Sought is the strain along [001] under uniaxial stress that brings the volume per atom of KNaFeF4 (I4mm) to 15.16 Å³, to within 0.01 Å³, as calculated with SevenNet-l3i5+D3(BJ) in SevenNet 0.13.0. The setting must be one of -2, -1, 0, +1 and +2 %, as no other runs are possible.

At 0 %, the first run gives 15.22 Å³.

Known from physics: stretching a crystal usually gives it more volume. With the current value too high, the search moves to -2 % and obtains 15.10 Å³.

A straight line through the last two runs reaches the target at about -1.0 %. The nearest available setting is -1 %, which gives 15.16 Å³.

This is within the tolerance, so the search ends here.